The density of crystals that contain aluminium: a screening for a target value

Among 10 crystals that contain aluminium, the aim is to find one with a density of 4.82 g/cm³, within 0.20 g/cm³. The density is calculated with PBEsol in SIESTA 5.4.2, one candidate at a time.

The table below lists the candidates together with their mean atomic mass, which is already known.

```
candidate   structure  mean atomic mass (u)
AlGa3As3P          Pm                  61.5
Ta2AlCu          Pmmm                 113.1
YAl4GaN6         P3m1                  29.2
AlGaCO         P6_3mc                  31.2
LuTa2AlO8        Immm                  57.7
ScAlCO         P6_3mc                  25.0
Al3Ag            Cmmm                  47.2
NbAlO4          P-4m2                  30.6
AlGa3      Cu3Au type                  59.0
Y2AlGa2N5        R-3m                  41.4
```

Among crystals that contain aluminium, the mean atomic mass and the density mostly rise together, according to earlier results. The search uses this relation.

The calculation begins with YAl4GaN6 and yields 4.12 g/cm³. The target lies above this value. The next crystal should have a higher mean atomic mass, and Y2AlGa2N5, at 41.4 u, is chosen. Its result is 6.12 g/cm³. A linear estimate based on the two most recent results suggests a mean atomic mass of about 33.5 u. The nearest remaining crystal is AlGaCO, whose mean atomic mass is 31.2 u. It gives 4.85 g/cm³. With this result the sought crystal is found. The search is complete.